Finding the biaxial strain in the (0001) plane that gives Al2CuAg (P-6m2) the wanted Fermi velocity

Goal: find the biaxial strain in the (0001) plane at which the Fermi velocity of Al2CuAg (P-6m2) reaches 8.644 ×10⁵ m/s, within 0.030 ×10⁵ m/s. Calculations with PBE in Quantum ESPRESSO 7.5 answer this. Structures were relaxed beforehand with PBEsol. We can run at -1.5, -1, -0.5 and 0 %, nothing in between.

Starting at 0 %: 8.570 ×10⁵ m/s.

The first run used an extreme setting and gave a value that is too low, so only settings on one side remain. Next is -0.5 %, which gives 8.708 ×10⁵ m/s.

No setting meets the target of 8.644 ×10⁵ m/s. The results of -0.5 % and 0 %, neighbouring settings, lie on either side of it, but neither is within the tolerance. Closest is -0.5 %, with 8.708 ×10⁵ m/s. A straight line between the two results reaches 8.644 ×10⁵ m/s at about -0.27 %.